## Pressure as a control on the Fermi velocity of CoPtW2 (Pmm2)

The task was to find the pressure that brought the Fermi velocity of CoPtW2 (Pmm2) to 4.72 ×10⁵ m/s, within 0.01 ×10⁵ m/s. Calculations were done with LDA in SIESTA. Runs were possible only at 0, 2, 4 and 8 GPa.

Starting at 0 GPa, we obtained 4.54 ×10⁵ m/s. With the first run at one end of the range and its value too low, the remaining settings all lay on one side. We ran 2 GPa next and obtained 4.59 ×10⁵ m/s.

From a straight line through the last two points, the target lay at about 7.2 GPa. The run at 8 GPa, the nearest setting, gave 4.72 ×10⁵ m/s. That result lay close enough to the target of 4.72 ×10⁵ m/s, so no further runs were made.

For reference, the table gives every run in the order it was made.

```
pressure (GPa)  mean Fermi velocity (×10⁵ m/s)
0                                         4.54
2                                         4.59
8                                         4.72
```